A search for a set density across crystals that contain oxygen

We search 16 crystals that contain oxygen for a density of 3.35 g/cm³ within 0.10 g/cm³, running MACE-MPA-0 in MACE on one candidate after another.

Below, the table shows the mean atomic mass already available for all candidates.

| candidate | structure | mean atomic mass (u) |
|---|---|---|
| AlIn2Cu3O6 | C2/m | 45 |
| Li2NbSbO6 | P4/mmm | 32 |
| MgZr2ZnO6 | R3 | 37 |
| Ba4Cu2S3O3 | Cm | 68 |
| Ge2N2O | Cmc2_1 | 38 |
| MgTi2ZnO6 | R3 | 28 |
| SrCaSn2O6 | Pmma | 46 |
| TiGeO4 | Cmmm | 31 |
| SrCaDySbO6 | F-43m | 51 |
| Li7SbO6 | R3 | 19 |
| HfGeO4 | I4_1/a | 53 |
| YScGa2O6 | P2_1/c | 37 |
| Li4C2SO5 | C2 | 14 |
| Sc2ZnPbO6 | P-6m2 | 46 |
| MgZnGe2O4 | Cm | 37 |
| Ba2Cu3O5 | Cmmm | 55 |

For crystals that contain oxygen, earlier results link a higher mean atomic mass to a higher density in most cases, and the search follows this trend.

First, MgZr2ZnO6 yields 5.06 g/cm³.

Too high. The next choice is Li7SbO6, with a lower mean atomic mass of 19 u, and it returns 3.29 g/cm³.

This crystal meets the target of 3.35 g/cm³, so the search ends after two runs.